Finding the strain along [110] under uniaxial stress that gives Li2AlRh (F-43m) its target density

At which strain along [110] under uniaxial stress does the density of Li2AlRh (F-43m) come to 4.494 g/cm³, within 0.004 g/cm³? We answer this with r2SCAN runs in VASP. We can run the calculations only at 0, +1.2, +2.4 and +3.6 %.

Starting point +3.6 %. Result: 4.436 g/cm³. The current value is too low. Because stretching a crystal usually lowers its density, the search continues with +2.4 % and gets 4.465 g/cm³. A straight line through the last two runs reaches the target at about +1.2 %. The nearest available setting is +1.2 %, and it gives 4.494 g/cm³. This is within the tolerance, so the search stops here.